This search looks for the thickness of a hydrogen-capped film with (0001) faces that brings the electron affinity of Ge (P6_3/mmc) to 3.808 eV, to within 0.009 eV, using HSE03 in VASP 6.6.1. All values refer to crystal structures that were relaxed beforehand with r2SCAN. Because runs can only be performed at 6.6, 9.9, 13.2 and 16.5 Å, the question comes down to choosing among these settings.

At 9.9 Å, the opening run comes out at 3.745 eV.

The result lies below the target. To find out which way to go, a second run is made at 6.6 Å, and it gives 3.613 eV.

The step took the value further from the target. Trying the other side, at 13.2 Å, gives 3.803 eV.

That falls inside the tolerance, which brings the search to a close.